Using vdW-DF-cx in SIESTA 5.4.2, I calculate the effective hole mass of one candidate at a time until one of 13 crystals of four elements reaches 0.49 mₑ, within 0.10 mₑ. For the structures themselves I relied on a prior relaxation with PBE. The table shows the minimum direct gap of the candidates, taken from earlier calculations.

| candidate | structure | minimum direct gap (eV) |
|---|---|---|
| GaIn2BiO6 | R3 | 2.344 |
| Y2ZrS2N2 | P-6m2 | 0.829 |
| Sr4NbAlO8 | C2/m | 2.542 |
| ZrHfGeO6 | P3m1 | 2.145 |
| HfCd2PbO6 | I4/m | 0.764 |
| CsRbGe2Br6 | P4/mmm | 0.669 |
| MgZn4CdO6 | Cm | 0.883 |
| Mg2TiSiO6 | Cm | 2.124 |
| LiMg6GaO8 | P4/mmm | 2.833 |
| Zn2CdHgS4 | P3m1 | 0.720 |
| La2HfPbO6 | R-3 | 2.735 |
| Al4SbAs2P | Amm2 | 0.749 |
| CsRbPb2Br6 | P4/mmm | 1.751 |

Within crystals of four elements, the earlier data show that a larger minimum direct gap usually means a larger effective hole mass. This guides which crystal I look at next.

For LiMg6GaO8, the first crystal I calculate, the result is 1.41 mₑ.

Too high, so the next candidate should have a smaller minimum direct gap. I pick ZrHfGeO6, with 2.145 eV, which gives 0.98 mₑ.

That is too high, so I turn to a crystal with a smaller minimum direct gap: Mg2TiSiO6, whose minimum direct gap is 2.124 eV. It gives 3.52 mₑ.

Contrary to the rule of thumb, Mg2TiSiO6 takes the value further from the target. Evidently the minimum direct gap does not decide everything, and I continue. To bring the value down, I go to a crystal with a smaller minimum direct gap: Zn2CdHgS4 (0.720 eV). It gives 0.31 mₑ.

A linear estimate based on the last two results points to a minimum direct gap of about 0.799 eV. With 0.829 eV, Y2ZrS2N2 is the closest candidate left. It gives 0.23 mₑ.

With Y2ZrS2N2 the value moved the wrong way, which shows that the minimum direct gap is not the only thing that matters. The search goes on. To bring the value up, I go to a crystal with a larger minimum direct gap: MgZn4CdO6 (0.883 eV). It gives 0.52 mₑ.

That matches the target of 0.49 mₑ, and I stop after six runs.